Finding the strain along [111] under uniaxial stress that gives Li2O (antifluorite) the wanted minimum direct gap

For Li2O (antifluorite), I searched for the strain along [111] under uniaxial stress that gives a minimum direct gap of 5.06 eV, within 0.01 eV. The runs used PBEsol in Quantum ESPRESSO. Any run would have to use one of 0, +1.5, +3 and +4.5 %.

I started at +1.5 %. That gives 5.27 eV. This is too high. I needed a second point to see the direction. At 0 % I get 5.35 eV. A straight line through the last two runs reaches the target at about +5.4 %. The nearest available setting is +4.5 %, which gives 5.06 eV. This is close enough to 5.06 eV. The search ends after three runs.